Which biaxial strain in the (001) plane gives Ga5SbAs2P2 (Cm) a density of 4.978 g/cm³? A deviation of up to 0.010 g/cm³ is accepted. The density is calculated with MACE-MPA-0 in MACE 0.3.16. Runs are possible only at -4.5, -3, -1.5 and 0 %.

A first calculation at 0 % gives 4.817 g/cm³. So far the result is too low. We know that stretching a crystal usually lowers its density. That points to -3 %, which gives 4.984 g/cm³.

The target is 4.978 g/cm³, and this result lies within the tolerance. We stop here. By interpolation, the exact target of 4.978 g/cm³ lies at about -2.89 %.